The question is at which biaxial strain in the (0001) plane the strain normal to the plane of InGaZnO4 (R3m) comes to 1.40 %, within 0.20 %. It was answered by calculations with r2SCAN+rVV10 using the unnamed plane-wave code. Only the values -1.6, -0.8, +0.8 and +1.6 % can be sampled in the calculations.

The first run, at +0.8 %, gave -0.78 %. Because a crystal that is stretched in a plane usually gets thinner across it, a value that is too low indicates on which side the next setting should lie. Accordingly, -1.6 % was tried, with a result of 1.52 %. As this falls within the tolerance, no further settings were examined.